**Finding the pressure at which SrIBr (P4/nmm) reaches a target volume per atom**

At which pressure does the volume per atom of SrIBr (P4/nmm) reach 37.56 Å³, within 0.09 Å³? We answer this with LAK calculations in VASP. Only a fixed set of settings can be used. These are 0, 0.5, 1 and 1.5 GPa.

At 0 GPa, the first run gives 39.37 Å³. The last run gives a value that is too high. The next setting follows from the fact that pressure lowers the volume per atom. It is 1 GPa, and it gives 38.09 Å³. We draw a straight line through the last two results. It meets the target near 1.41 GPa. We run at 1.5 GPa, the closest setting, and get 37.53 Å³. That is within the tolerance, so the search stops here.